# Finding the biaxial strain in the (001) plane that gives LaHO2 (P2_1/m) a chosen effective hole mass

The question here is at which biaxial strain in the (001) plane the effective hole mass of LaHO2 (P2_1/m) reaches 3.034 mₑ, within 0.010 mₑ. We answer it with PBE+D3 calculations in CP2K. Before any of this, the structures had already been relaxed with r2SCAN. The settings we can run are -4.5, -3, -1.5 and 0 %, and those are the only ones available to us.

A first run at 0 % gives 2.779 mₑ.

Starting at the edge of the available settings gave a value below what we want. Nothing lies past that edge, so the search can only continue inward, with -3 %. That run gives 2.943 mₑ.

A straight line through the two most recent points crosses the target at about -4.7 %. Running at the nearest setting, -4.5 %, gives 3.040 mₑ.

That is within the tolerance of the target, so the search ends here.